Determination of the biaxial strain in the plane normal to [111] at which Au (fcc) attains a specified energy above the undeformed crystal

Calculations with r2SCAN in the unnamed code are carried out at several values of the biaxial strain in the plane normal to [111] until the energy above the undeformed crystal of Au (fcc) lies within 0.2 meV/atom of 0.8 meV/atom. Runs can be performed only at -2.5, -2.08, -1.67, -1.25, -0.83 and -0.42 %.

A first run at -1.67 % gives 3.8 meV/atom.

The last value was too high, and the energy rises as the crystal is deformed further. Accordingly, -1.25 % is tried next and yields 1.9 meV/atom.

The change was in the right direction but too small, and -0.83 %, further along, is tried next, giving 0.8 meV/atom.

That result lies within the tolerance, and the search is complete.